The task was to find the biaxial strain in the (110) plane that brought the strain normal to the plane of Ni3Pt (Cu3Au type) to 1.31 %, within 0.20 %. Calculations were done with r2SCAN in the unnamed plane-wave code. Only the settings -2, -1, +1 and +2 % were accessible to the calculations.

A first run at +2 % gave -1.42 %. The value was too low. Since a crystal that is stretched in a plane usually gets thinner across it, the next run used +1 %, which gave -0.80 %.

A straight line through the last two runs reached the target at about -2.4 %. The nearest available setting was -2 %, which gave 1.96 %. A linear estimate from the last two runs put the target near -1.3 %, so we ran at -1 %, the closest setting available. It gave 0.95 %. The target of 1.31 % fell between the results of two adjacent settings, -2 % and -1 %. Neither was within the tolerance, so the search found no setting. The closest result, 0.95 %, came from -1 %. A linear estimate placed the target near -1.4 %.